The goal is to find the strain along [0001] under uniaxial stress that gives GaInSeS (P-6m2) a minimum direct gap of 1.22 eV, within 0.02 eV. Calculations with HSE06@PBE in GPAW are used for this. Before these calculations, all structures were relaxed with PBE+D3(BJ). The calculations can only be done at -3, -2, -1 and 0 %.

The first run, at -3 %, gives 1.10 eV. The first result, taken at the outermost setting, was under the target. The search can only move one way from there, so -2 % followed, giving 1.19 eV.

The direction of the last step was correct. It was just too small. A run further on, at -1 %, gives 1.27 eV. No setting meets the target of 1.22 eV. It falls between the results for -2 % and -1 %, which are neighbours. Both results miss the tolerance. The best choice is -2 %, which gives 1.19 eV. Linear interpolation puts the target at about -1.6 %.